# Tuning the elastic constant C11 of MgZnO2 (P4/mmm) by biaxial strain in the (001) plane

Target: elastic constant C11 of MgZnO2 (P4/mmm) at 257.19 GPa ± 5.00 GPa. Variable: biaxial strain in the (001) plane. Method PBEsol, program Quantum ESPRESSO. Runs are available only at -1.2, 0, +1.2 and +2.4 %.

Run 1, at 0 %: 311.60 GPa. High by more than the tolerance. Second point at −1.2 %: 346.05 GPa.

Estimate by straight line: +1.9 %. Next run at +2.4 %: 253.92 GPa. At +2.4 %: 253.92 GPa. Meets 257.19 GPa. Search closed after three runs.